We seek, among 11 crystals that contain indium, a crystal whose band gap is 0.830 eV to within 0.030 eV. Each candidate is calculated in turn using revPBE in GPAW 26.7.0. The crystal structures were relaxed beforehand with PBEsol.

Each candidate's mean atomic mass, known in advance, is given below.

```json
[
  {"candidate": "YSc2InN4 (P2/m)", "mean atomic mass (u)": 44},
  {"candidate": "GaInSb2 (P3m1)", "mean atomic mass (u)": 107},
  {"candidate": "AlGa3In2Sb6 (P31m)", "mean atomic mass (u)": 100},
  {"candidate": "AlGaIn2S6 (Cm)", "mean atomic mass (u)": 52},
  {"candidate": "AlInCu2Se4 (I-4)", "mean atomic mass (u)": 73},
  {"candidate": "AlIn3Cu4O8 (P2/m)", "mean atomic mass (u)": 47},
  {"candidate": "GaInSb2 (Cm)", "mean atomic mass (u)": 107},
  {"candidate": "LaGa4In2 (Cmm2)", "mean atomic mass (u)": 92},
  {"candidate": "In2AsP (P3m1)", "mean atomic mass (u)": 84},
  {"candidate": "YScInN3 (Cmcm)", "mean atomic mass (u)": 48},
  {"candidate": "In4Sb2PN (Pmm2)", "mean atomic mass (u)": 93}
]
```

For crystals that contain indium, earlier results indicate that the band gap is mostly smaller where the mean atomic mass is higher. The choice of candidates follows this trend. A first calculation, for AlIn3Cu4O8, yields a band gap of 0.618 eV. The result is below target, so a lower mean atomic mass is called for. YSc2InN4 has 44 u and comes out at 0.844 eV. The result meets the target of 0.830 eV, so this is the crystal that was looked for.